# Finding the biaxial strain in the (0001) plane that gives Pd6SiGe2 (P-6) the wanted mean nearest-neighbour distance

To find the biaxial strain in the (0001) plane that brings the mean nearest-neighbour distance of Pd6SiGe2 (P-6) to 2.4711 Å, within a tolerance of 0.0020 Å, a sequence of PBEsol calculations was run with Quantum ESPRESSO 7.5. Because runs can be performed only at -3.6, -2.4, -1.2 and 0 %, the discussion that follows is confined to these settings.

The opening run is made at -2.4 % and returns 2.4660 Å. The result so far was too low, and since stretching a crystal usually moves its atoms apart, the next run used 0 %, which gave 2.4807 Å. Linear estimation from the two most recent results places the target near -1.6 %. The closest setting on offer is -1.2 %, where the result is 2.4723 Å. The result is therefore close enough to the target, and the search concluded after three runs.